The strain along [1-100] under uniaxial stress at which Co2AgPd (P-6m2) has a transverse strain of -0.3 % (tolerance 0.1 %) is determined from a series of EAM calculations with LAMMPS. Calculations are available only at -1.6, -0.8, +0.8 and +1.6 %.

An initial calculation at +1.6 % gives -0.6 %. The result is too low. The next setting, +0.8 %, was taken on the side indicated by the fact that a crystal that is stretched in one direction usually shrinks across it. It gave -0.3 %. This meets the target within the tolerance. No further runs were made.